## Finding a target ionisation energy among films with (11-20) faces

Starting from 8 films with (11-20) faces, candidates were calculated one by one with HSEsol in VASP to find one with an ionisation energy of 6.186 eV, within 0.050 eV. Before these calculations, all structures were relaxed with r2SCAN. Values of the band gap were available from earlier calculations for all candidates. They are collected in the table below.

| candidate | crystal structure | film | band gap (eV) |
|---|---|---|---|
| Pb2TeS(11-20) | R-3m | 8.9 Å | 1.683 |
| AlBN2(11-20) | P3m1 | 10.0 Å | 3.835 |
| RbPb2AsBr2(11-20) | P-6m2 | 4.3 Å | 1.861 |
| B3SbAs2(11-20) | P3m1 | 3.5 Å | 1.894 |
| Si2Ge2SnC(11-20) | P3m1 | 7.6 Å | 0.446 |
| AlGeP(11-20) | P3m1 | 7.8 Å | 1.021 |
| ZnSiN2(11-20) | P3m1 | 6.1 Å | 2.560 |
| Y2ScAlO6(11-20) | P-6m2 | 7.1 Å | 4.614 |

For films with (11-20) faces, earlier results indicated that the ionisation energy is mostly higher where the band gap is larger. This was used to pick candidates. The search started from RbPb2AsBr2(11-20), which gave 4.777 eV. The result was below the target, and the next candidate was chosen with a larger band gap. This was Y2ScAlO6(11-20) (4.614 eV), which gave 6.155 eV. The search ended here, since this crystal was the one being looked for.